**Finding the share of Ni replaced by Cu at which In2NiAgAu (P3m1) reaches a wanted lattice parameter c**

At which share of Ni replaced by Cu does the lattice parameter c of In2NiAgAu (P3m1) reach 5.59 Å, within 0.01 Å? We answer this with r2SCAN calculations in VASP. Runs can be performed at 0, 33.3, 66.7 and 100 %, but not at any intermediate setting.

The first calculation, at 0 %, yields 5.51 Å. The first run used an end setting of the range and gave a value that is too low, so only settings on one side remain. We therefore continue with 66.7 %, which gives 5.55 Å.

We moved in the right direction but fell short, and try 100 % next. It gives 5.59 Å. This is within the tolerance, so the search ends here after three runs.